# Matching a required maximum zone-centre phonon frequency without LO shift within a set of crystals that contain silicon

Using PET-OMAD-S in UPET 0.3.1, the maximum zone-centre phonon frequency without LO shift is calculated for one candidate after another, in order to find which of 9 crystals that contain silicon reaches 901 cm⁻¹ within 20 cm⁻¹. Already known for all candidates is the mean atomic mass, listed in the table below.

| candidate | structure | mean atomic mass (u) |
|---|---|---|
| Si3N4 | I-43d | 20 |
| WSiC2 | P3m1 | 59 |
| HfNbSi2 | Pmc2_1 | 82 |
| Zr5SiN8 | F-43m | 43 |
| MgSiN2 | P3m1 | 20 |
| Si3PbC4 | P3m1 | 42 |
| ZrTaSi2 | Pmmm | 82 |
| HfNi2Si2 | I4/mmm | 70 |
| ScSi | Cmcm | 37 |

Among crystals that contain silicon, the maximum zone-centre phonon frequency without LO shift has in earlier results mostly fallen as the mean atomic mass rises, and the search is guided accordingly. The first crystal calculated is HfNbSi2, with a result of 419 cm⁻¹. As the value falls short of the target, the next candidate should have a lower mean atomic mass. This is ScSi, at 37 u, which gives 402 cm⁻¹. The value for ScSi departs from the target, contrary to expectation from the mean atomic mass. Other factors evidently play a part. The search proceeds. Since the value is too low, a candidate with a lower mean atomic mass is chosen, namely Si3N4 (20 u). The calculation gives 911 cm⁻¹. This crystal is therefore the one sought, and the search ends.